One candidate at a time, PBE calculations in GPAW 26.7.0 give the bulk modulus of 9 crystals of the ReO3 type, until one reaches 36.1 GPa within 2.0 GPa. Known from earlier work, the volume per atom of each candidate is shown below.

| candidate | volume per atom (Å³) |
|---|---|
| AlF3 | 12.22 |
| YH3 | 19.13 |
| ScF3 | 16.72 |
| WSe3 | 30.18 |
| InF3 | 18.26 |
| YCl3 | 36.69 |
| WS3 | 25.70 |
| YF3 | 20.79 |
| YBr3 | 43.51 |

Previous work on crystals of the ReO3 type shows that their volumes per atom and bulk moduli mostly move in opposite directions, which guides the selection. First comes WS3, whose bulk modulus is 96.5 GPa. The result is above the target. We turn to YBr3, whose volume per atom is larger at 43.51 Å³, and obtain 29.5 GPa. To raise the result, we choose YCl3, whose volume per atom of 36.69 Å³ is smaller. The calculation gives 36.6 GPa. Its value matches the target of 36.1 GPa within the tolerance, so this is the crystal the search looked for.